# Finding the pressure that gives SiO2 (I-42d) its target maximum zone-centre phonon frequency without LO shift

This memo tracks a search: for SiO2 (I-42d), what pressure brings the maximum zone-centre phonon frequency without LO shift to 1065.9 cm⁻¹ within 3.0 cm⁻¹? Each run uses PBE in Quantum ESPRESSO. For this study, runs are limited to 0, 2.5, 5 and 7.5 GPa, with nothing in between.

Our first run is at 0 GPa. It comes out at 1094.8 cm⁻¹. Run one was already at the end of the range, and the value was too high. That leaves one direction to go, so the next run used 5 GPa. Result: 1046.7 cm⁻¹.

A linear estimate from the last two points puts the target near 3.0 GPa, so we run the closest setting, 2.5 GPa, and get 1066.6 cm⁻¹. That is inside the tolerance, so the search stops here after three runs.